At which strain along [0001] under uniaxial stress does the mean nearest-neighbour distance of Ga2TeSe (P-3m1) come to 2.5001 Å, within 0.0004 Å? Calculations with MACE-MPA-0+D3(BJ) in MACE 0.3.16 answer this. Runs are available only at the following settings: -3.6, -2.4, -1.2 and 0 %.

A first run at -1.2 % yields 2.4963 Å. At this point the value is too low. We know that stretching a crystal usually moves its atoms apart. Following that, the next choice is 0 %, and the result is 2.4998 Å. The result lies within the tolerance, and the search is finished.